The pressure is sought at which the minimum direct gap of SiGeN2F2 (Cmmm) comes to 2.18 eV, to within 0.02 eV. Runs use r2SCAN+D3(BJ) with GPAW. Structures used here come from an earlier relaxation with PBE+D3(BJ). The entries for this crystal cover 0, 1.5, 3, 4.5 and 6 GPa and no other settings.

Starting at 0 GPa, the run gives 2.46 eV. Because the first run, at the end of the range, gave too high a value, all remaining candidates lie on one side. The next is 1.5 GPa, with a result of 2.30 eV. A linear estimate through the last two points gives about 2.6 GPa, so the next run is at 3 GPa. It yields 2.19 eV. This satisfies the tolerance. No more settings are tried.